### Adjustment of strain along [0001] under uniaxial stress to obtain a given volume per atom in AlGa2SbN2 (P3m1)

Calculations with rev-vdW-DF2 in Quantum ESPRESSO 7.5 are used to identify the strain along [0001] under uniaxial stress that brings the volume per atom of AlGa2SbN2 (P3m1) to 15.940 Å³, within 0.020 Å³. The set of permitted settings comprises -2.4, -1.6, -0.8 and 0 % and nothing beyond these.

The search begins at 0 %, where the result is 16.240 Å³. The result so far is too high. The relation that stretching a crystal usually gives it more volume determines the side on which the search continues, and the calculation at -1.6 % yields 16.047 Å³. A straight line through the last two runs reaches the target at about -2.49 %. The nearest available setting is -2.4 %, which gives 15.934 Å³. The result is therefore close enough to the target of 15.940 Å³, and the search ends after three runs.